**A target substitution energy among lead-doped crystals**

Among 9 lead-doped crystals, we look for a substitution energy of 1.0 eV with a tolerance of 0.1 eV. The substitution energy of each candidate is calculated with PET-OMat-S in UPET 0.3.1, one at a time. Earlier calculations give the distance to the site's neighbours of each candidate, as listed below.

| candidate | crystal structure | defect | mean distance to neighbours (Å) |
|---|---|---|---|
| Al | P6_3/mmc | Pb-doped, cell of 36 atoms | 2.9870 |
| SnS2 | I4_1/amd | Pb-doped, cell of 24 atoms | 2.7138 |
| RuSbAs | Pmn2_1 | Pb-doped, −1% biaxial strain in the (010) plane, cell of 24 atoms | 2.7311 |
| Sc3GaO6 | R-3 | Pb-doped, cell of 40 atoms | 2.3053 |
| In2AsP | R3m | Pb-doped, cell of 28 atoms | 2.7436 |
| In3Ag5 | P-3m1 | Pb-doped, cell of 32 atoms | 3.0693 |
| FeNi3 | Cu3Au type | Pb-doped, cell of 32 atoms | 2.6371 |
| GaInAsN | P3m1 | Pb-doped, cell of 36 atoms | 2.5262 |
| Ga2Te5 | I4/m | Pb-doped, cell of 56 atoms | 3.0579 |

Earlier results for lead-doped crystals show that those with a larger distance to the site's neighbours mostly have a lower substitution energy. This rule guides the choice of the next candidate.

The first calculation is for Pb-doped FeNi3 and gives 2.1 eV. Too high. Following the rule of thumb, we pick Pb-doped In2AsP, with a larger distance to the site's neighbours of 2.7436 Å. The result is 1.0 eV. This crystal meets the target of 1.0 eV within the tolerance. The search ends here, after two runs.